**Biaxial strain in the (001) plane and the in-plane stress of WAs2 (C2/m)**

The search described here concerns the biaxial strain in the (001) plane at which the in-plane stress of WAs2 (C2/m) attains 1.66 GPa, allowing a deviation of 0.30 GPa. It relies on calculations with PBEsol, run in the unnamed plane-wave code. Results can be obtained at -1, -0.5, +0.5 and +1 %, and at no other settings.

At -1 %, the first run produces a value of -3.26 GPa. The result so far is too low. The relation that more stretching needs more tensile stress determines the side on which the search continues, and the calculation at +0.5 % yields 1.51 GPa. This value lies within the tolerance, and the search concludes.